Here the question is which of 10 crystals that contain oxygen reaches a bulk modulus of 131.75 GPa, within 3.00 GPa. We answer it by calculating one candidate after another with PBE in the unnamed plane-wave code. Earlier calculations give the volume per atom of each candidate, as the table below lists.

```
candidate  structure  volume per atom (Å³)
Mg2HfSiO6         R3                10.275
Sn3PbO8         Cmmm                13.094
Al2O3           R-3c                 8.761
HfNbO4          Cmmm                12.482
TaAlPb2O6       Amm2                12.573
Zn3CdO4        Pm-3m                11.158
Al2SnPbO6     P4/mmm                10.763
SnO2          P3_121                18.457
ScAl3O6           R3                 9.473
Y2Si2O7       P2_1/c                13.197
```

Earlier results for crystals that contain oxygen show that those with a larger volume per atom mostly have a lower bulk modulus, and this guides the choice of the next candidate.

1. The first candidate is Zn3CdO4, and its bulk modulus is 151.44 GPa.
2. Since the value is too high, the search moves to HfNbO4, whose volume per atom is larger at 12.482 Å³. Its result is 216.25 GPa.
3. For HfNbO4, the value moves the wrong way despite its volume per atom, which shows the limits of the rule of thumb. The search continues. To bring the result down, the next candidate is SnO2, whose volume per atom of 18.457 Å³ is larger. It gives 15.63 GPa.
4. Since the value is too low, the search moves to Y2Si2O7, whose volume per atom is smaller at 13.197 Å³. Its result is 131.93 GPa.

This matches the target of 131.75 GPa, and the search stops after four runs.